**A search among crystals that contain iridium for a given volume per atom**

Which of 13 crystals that contain iridium has a volume per atom of 11.4 Å³, within 0.5 Å³? The volume per atom is calculated for one candidate at a time, with PW91 in SIESTA.

The following table lists the candidates with their mean atomic mass, known beforehand.

```
candidate,structure,mean atomic mass (u)
IrSi,CsCl type,110.15
IrSn2,fluorite,143.21
TiIrW2O8,Cmm2,61.31
TiIr,CsCl type,120.04
Ti3Ir3Si2Ge,P-6,94.34
SrIr2,cubic Laves,157.35
Ni2CuIr,Pmmm,93.29
ZrIr3,Cu3Au type,166.97
TiIr2WO8,Pm,62.01
LaIrSi3,I4mm,83.08
IrTe2,C2/m,149.14
IrSn,NiAs type,155.47
TaIr3,Cu3Au type,189.40
```

Among crystals that contain iridium, a higher mean atomic mass mostly goes with a larger volume per atom. This follows from earlier results and guides the search. LaIrSi3 is the first candidate. It gives 18.5 Å³. The value exceeds the target. TiIrW2O8, whose mean atomic mass is lower at 61.31 u, is calculated next. It gives 11.2 Å³. This crystal is the one we looked for. The search ends here.